## Which biaxial strain in the (001) plane brings K2PtBr4 (P4/mmm) to the target in-plane stress?

We want the biaxial strain in the (001) plane that brings the in-plane stress of K2PtBr4 (P4/mmm) to 0.33 GPa, allowing 0.06 GPa either way. Calculations with PBEsol in CP2K 2026.2 settle this. Calculations are only available at the following settings: -2, -1, +1 and +2 %.

The starting point is -2 %, with a result of -0.69 GPa.

With the value too low at this point, the physics helps: more stretching needs more tensile stress. Following that, the next setting is +1 %, which gave 0.29 GPa.

That is within the tolerance, so the search stops here.